The question here is which biaxial strain in the (0001) plane brings the density of WN (WC type) to 16.50 g/cm³ within 0.02 g/cm³, and we address it with PET-OMAD-S in UPET 0.3.1. Because the runs could be performed only at -2.25, -1.5, -0.75 and 0 %, the search for the wanted value is restricted to these settings.

The first run, at 0 %, gives 16.25 g/cm³.

The value so far was too low. Because stretching a crystal usually lowers its density, the next run used −1.5 %, which gave 16.51 g/cm³. That is close enough to the target of 16.50 g/cm³, and the search is complete after two runs.